### Screening crystals of two elements for a target band gap

Using TASK in GPAW 26.7.0, we calculate the band gap of one candidate after another from 11 crystals of two elements until one comes within 0.10 eV of 3.90 eV. The crystal structures had been relaxed beforehand with another method, HSE06. The table below gives the mean atomic mass of each candidate, which is known in advance.

\begin{tabular}{lr}
\hline
candidate & mean atomic mass (u) \\
\hline
Cu2Se (Pn-3m) & 69 \\
SiGe (P-6m2) & 50 \\
MgS (NiAs type) & 28 \\
TiO2 (I4\_1/amd) & 27 \\
SnS2 (I-42d) & 61 \\
ZrO2 (P4\_2/nmc) & 41 \\
BaO (NiAs type) & 77 \\
MgS (rock salt) & 28 \\
ZnTe (P6\_422) & 96 \\
CdTe (wurtzite) & 120 \\
ZnS (wurtzite) & 49 \\
\hline
\end{tabular}

For crystals of two elements, previous results indicate that the band gap is mostly smaller where the mean atomic mass is higher. The search makes use of this when choosing the next crystal.

We start with SnS2. Its band gap is 3.24 eV.

The result is below the target. We therefore move to a lower mean atomic mass and take ZnS (49 u), which gives 3.83 eV.

Since this agrees with 3.90 eV, the crystal sought has been found, after two runs.